## Search among crystals of space group Amm2 for a target density

A density of 7.253 g/cm³, to within 0.300 g/cm³, is the aim of a search among 14 crystals of space group Amm2. Candidates are calculated one at a time with SevenNet-l3i5 in SevenNet. Each candidate is listed below with its mean atomic mass, known in advance.

| candidate | mean atomic mass (u) |
|---|---|
| HfTi2NbSi8 | 49.3 |
| TiPbSO2 | 63.8 |
| MgCdS2O8 | 27.4 |
| KNa2S3 | 30.2 |
| Co5Ir | 81.1 |
| CaCdS2O8 | 28.7 |
| NiPd5Ge3 | 89.9 |
| La3AlO6 | 54.0 |
| CaSn2PbO6 | 58.1 |
| ZrHf2NbO8 | 55.8 |
| MgZn2CdO4 | 41.4 |
| CaZn3O4 | 37.5 |
| SrCaIr2O6 | 60.8 |
| SrCdS2O8 | 32.7 |

Earlier results for crystals of space group Amm2 show that a higher mean atomic mass mostly goes with a higher density. This is used to guide the choice.

A density of 8.290 g/cm³ is obtained for the first candidate, SrCaIr2O6.

This is too high, so a crystal with a lower mean atomic mass is taken next: La3AlO6, with 54.0 u. It gives 6.025 g/cm³.

A mean atomic mass of about 57.7 u is estimated for the target by a straight line through the last two points. CaSn2PbO6, with 58.1 u, comes nearest and yields 7.057 g/cm³.

This crystal is therefore the one sought, and the search is ended.